A search was made for the strain along [001] under uniaxial stress at which the mean nearest-neighbour distance of ZrHf3N4 (C2/m) equals 2.228 Å to within 0.001 Å, using PBEsol as implemented in VASP. Calculations are available only at -2, -1, 0, +1 and +2 %, so the search is confined to these settings.

Starting at 0 %, the calculation gives 2.238 Å.
Because stretching a crystal usually moves its atoms apart, a result that is too high points to the side of the range where -2 % lies, and the run at that setting gave 2.228 Å.
This lies within the tolerance, and the search ended there.